### Data for LaB2C2 (P4/mbm): density against biaxial strain in the (001) plane

At which biaxial strain in the (001) plane does the density of LaB2C2 (P4/mbm) reach 5.14 g/cm³, within 0.01 g/cm³? This is determined by calculations with PET-OMat-S in UPET 0.3.1. No settings other than -1, 0, +1 and +2 % were considered in the calculations.

First, a run at 0 % is performed, giving 5.30 g/cm³.

The next run used +2 %, which gave 5.14 g/cm³. This setting was chosen on the side indicated by physics, since stretching a crystal usually lowers its density and the preceding value was too high.

This value lies within the tolerance, so the search was concluded after two runs.